We searched among 14 crystals that contain lead for one with a band gap of 1.900 eV, within 0.100 eV, calculating the band gap with GLLB-SC in GPAW for one candidate at a time. All calculations were performed on structures that had previously been relaxed with PBEsol.

The table below gives the known mean atomic mass for every candidate.

| candidate | mean atomic mass (u) |
|---|---|
| SnPbTeS (R3m) | 121.4 |
| Cs2PbCl6 (Fm-3m) | 76.2 |
| SrTi2PbO6 (Pmm2) | 48.7 |
| Si2PbN4 (Imma) | 45.6 |
| Mg2Pb2SeS3 (P3m1) | 79.8 |
| TlPbI2Br (P2_1/m) | 149.1 |
| CdPbS2 (Pmn2_1) | 95.9 |
| CsPbI3 (cubic perovskite) | 144.2 |
| CaTi2PbO6 (Pmm2) | 43.9 |
| GePb2Te2S (P3m1) | 129.0 |
| Pb4TeSe2S (C2/m) | 143.3 |
| BaTi2PbO6 (Pmc2_1) | 53.6 |
| CdPb2SeS2 (P-3m1) | 111.7 |
| BaTi2PbO6 (Pm) | 53.6 |

For crystals that contain lead, a higher mean atomic mass has mostly been found alongside a smaller band gap in earlier results, which informed the order in which candidates were examined.

The initial calculation, for SrTi2PbO6, gives 3.682 eV. As the value lies above the target, the search continued with CdPb2SeS2, which has a higher mean atomic mass of 111.7 u and gives 1.173 eV. A straight line through the last two results puts the target at a mean atomic mass of about 93.4 u. Of the candidates left, CdPbS2 comes nearest, with 95.9 u. It gives 1.920 eV. This crystal is therefore the one sought, and the search ended after three runs.